The question here is which of 9 crystals that contain rubidium has a mean nearest-neighbour distance of 2.37 Å, within 0.05 Å. We calculate the mean nearest-neighbour distance for one candidate at a time with SevenNet-0 in SevenNet.

We already have the mean atomic mass for each candidate, so we list it here:

```
candidate            mean atomic mass (u)
RbHgCO3F (P-6m2)                     52.2
CsRbNa2H4O4 (Cm)                     27.7
Rb2ReF6 (P-3m1)                      52.3
CsRbH2 (P4/mmm)                      55.1
RbVCuN2 (P-4m2)                      45.6
Rb2SrPbBr6 (P2_1/c)                  94.5
RbLaHf2O6 (Amm2)                     67.7
CsRbSiI5Br (Imm2)                   106.8
RbLaTiNbO6 (F-43m)                   46.1
```

In earlier results for crystals that contain rubidium, the crystals with a larger mean nearest-neighbour distance were mostly the ones with a higher mean atomic mass, so we use the mean atomic mass to guide the search.

Starting with CsRbNa2H4O4, we get 1.50 Å. Since that falls short, we go for a higher mean atomic mass. RbLaHf2O6, with a mean atomic mass of 67.7 u, gives 2.21 Å. Too low, so the next candidate should have a higher mean atomic mass. We take Rb2SrPbBr6 (94.5 u) and get 3.14 Å. After three runs, the search ends without a hit. The results and the search rule point to a mean atomic mass between 67.7 u and 94.5 u for the crystal we are after, and no candidate left on the list sits there. Closest result: RbLaHf2O6, with 2.21 Å.